A target maximum zone-centre phonon frequency without LO shift among crystals of space group P-4m2

Among 12 crystals of space group P-4m2, we looked for one with a maximum zone-centre phonon frequency without LO shift of 696 cm⁻¹, allowing 20 cm⁻¹, and evaluated the candidates one by one with MACE-MPA-0 in MACE.

Earlier calculations give the volume per atom of each candidate, listed below.

```
candidate,volume per atom (Å³)
Mg3CdO4,13.260
Pt2NCl,15.979
Cs2K3AgTeO2,35.093
AlSbAs2,28.256
Zr2GeSnO8,11.432
HfNbGe2O8,10.726
ZrHfTa2O8,11.055
Mg2Co3Pt3C2,12.540
In3AgP2Se2,27.829
GeSiC2,11.434
TaNb2Co8Mo,12.601
WGeC2,12.418
```

Among crystals of space group P-4m2, a larger volume per atom has mostly gone with a lower maximum zone-centre phonon frequency without LO shift in earlier results, and this guides which candidate to try.

We started with WGeC2, which gives 578 cm⁻¹. The result is under the target, so the next choice was HfNbGe2O8, with its smaller volume per atom of 10.726 Å³. It gives 703 cm⁻¹. The target, 696 cm⁻¹, is thus matched within the tolerance, and the search ends with this crystal after two runs.